The minimum direct gap of Mg3AsP (Cmme) is to be brought to 0.760 eV, within 0.008 eV, by adjusting the biaxial strain in the (100) plane. All runs use PBEsol+D3(BJ) in GPAW. The geometries were not optimised in these runs but taken from relaxations performed with PBE. Calculations are available only at the following settings: -3, -2, -1 and 0 %.

A first calculation is made at 0 %, with the result 0.587 eV. An extreme setting was used for the first run, and the resulting value fell short of the target. The remaining settings all lie on one side of it. Of these, -2 % came next and gave 0.745 eV. Because the previous step fell short, the search proceeds further, to -3 %. The value obtained is 0.787 eV. The results for the adjacent settings -3 % and -2 % enclose the target of 0.760 eV, yet both lie outside the tolerance. The search thus ends without a match. The better of the two is -2 %, at 0.745 eV. Linear interpolation between the results indicates a crossing at about -2.4 %.